This part of the work searches over pressure for ZrWSeS3 (P3m1) until its volume per atom matches 19.9 Å³ to within 0.1 Å³, using rev-vdW-DF2 calculations in VASP. We can carry out the calculations at 0, 2, 4 and 6 GPa, and at no other settings.

Starting from 0 GPa, we get 20.8 Å³. So far the result is too high. Since pressure lowers the volume per atom, we moved to 4 GPa next, and that gave 19.2 Å³.

Following a straight line through the last two runs, the target should be near 2.3 GPa. At 2 GPa, the nearest setting available, we get 19.9 Å³. With that inside the tolerance, we can stop. The search used three runs altogether.

The runs above are summed up in the table that follows, in the order we ran them.

| pressure (GPa) | volume per atom (Å³) |
|---|---|
| 0 | 20.8 |
| 4 | 19.2 |
| 2 | 19.9 |